The goal is a density of 4.99 g/cm³ for Zn3CdTeSe3 (Pmm2), with a tolerance of 0.04 g/cm³, and the setting we vary is the share of Se replaced by S. Each run is a Stillinger-Weber calculation in LAMMPS 22 Jul 2025. We can only run the calculation at a fixed set of settings, namely 0, 33.3, 66.7, 83.3 and 100 %.

So first we try 33.3 %. That gives 5.27 g/cm³. We're above the target, and from one run we can't see which way to go. The next run, at 66.7 %, gives 5.01 g/cm³. So the result falls within the tolerance, and the search is finished after two runs.